The aim here is to find the share of La replaced by Li at which La3Si2 (P4/mbm) has a density of 5.195 g/cm³, within 0.200 g/cm³. The density was calculated with PBEsol in VASP 6.6.1. The setting can take only the values 0, 16.7, 50, 83.3 and 100 %, and no other values were available for the calculations.

The first run, at 50 %, gives 4.135 g/cm³.

This falls short of the target. A second run, at 0 %, is needed to see which way the value moves, and it gives 5.866 g/cm³.

A straight line through the last two runs reaches the target at about 19 %. The nearest available setting is 16.7 %, which gives 5.098 g/cm³.

With this, the target of 5.195 g/cm³ is met within the tolerance, and the search is finished after three runs.